Calculations with PBEsol in VASP 6.6.1 are used to determine the biaxial strain in the (010) plane at which NaAgH2O2 (Pma2) has a volume per atom of 10.32 Å³, to within 0.02 Å³. Calculations are available only at the following settings: -1.2, 0, +1.2 and +2.4 %.

A first calculation at -1.2 % gives a value of 10.04 Å³.

The current value is too low, and the physics offers a clear guide here: stretching a crystal usually gives it more volume. Following this, the search turns to 0 %, where the value is 10.17 Å³.

A linear estimate from the last two results places the target near +1.4 %. We therefore run at +1.2 %, the closest available setting, and obtain 10.33 Å³.

With the result now inside the tolerance, the search ends. It required three runs in all.

All runs mentioned in this section appear in the table below, listed chronologically.

\begin{tabular}{lr}
\hline
strain (\%) & volume per atom (Å³) \\
\hline
-1.2 & 10.04 \\
0 & 10.17 \\
1.2 & 10.33 \\
\hline
\end{tabular}